Si2GeSn (Cm): vary biaxial strain in the (001) plane until the strain normal to the plane is −0.36 % (tolerance 0.07 %). Calculated with SevenNet-0 using SevenNet. Runs are available only at -1, -0.5, +0.5 and +1 %.

Initial setting −0.5 %, result 0.36 %.

+1 % was chosen next because a crystal that is stretched in a plane usually gets thinner across it and the value so far is too high. It gives −0.68 %.

Estimate by straight line: +0.54 %. Next run at +0.5 %: −0.34 %.

The result is close enough to −0.36 %. Search ends.